The aim is to find, among 12 crystals that contain tantalum, one with a volume per atom of 9.949 Å³, within a tolerance of 0.200 Å³. The calculations use PBE in SIESTA and are done one candidate at a time. Before the search, we already know the mean atomic mass of each candidate, as listed below.

| candidate | structure | mean atomic mass (u) |
|---|---|---|
| Ba2TaAlO6 | Fm-3m | 57.9 |
| TaVC2 | R-3m | 64.0 |
| Ti3TaN4 | P-3m1 | 47.6 |
| TiTaSi4 | Amm2 | 56.9 |
| Ta3P2C | R32 | 102.8 |
| TaV2 | cubic Laves | 94.3 |
| TaInSe4 | Cmmm | 101.9 |
| Hf2TaC3 | P-3m1 | 95.7 |
| Ta2O5 | Pmmn | 63.1 |
| Ta2NbN3 | P6_3/mmc | 82.8 |
| TaCo | CsCl type | 119.9 |
| TaAlO4 | P-4m2 | 45.3 |

The choice is guided by what earlier results show for crystals that contain tantalum: where the mean atomic mass is higher, the volume per atom is mostly larger as well. First we calculate TaVC2, which gives 10.208 Å³. The value is too high, which points to a lower mean atomic mass. The next choice, Ta2O5 at 63.1 u, yields 14.117 Å³. With Ta2O5 the value moved the wrong way, despite its mean atomic mass. Other factors matter too, and the search goes on. Since the result exceeds the target, the next choice is TaAlO4, whose mean atomic mass of 45.3 u is lower. It yields 10.066 Å³. So this is the crystal that was looked for, and no further candidates need to be checked.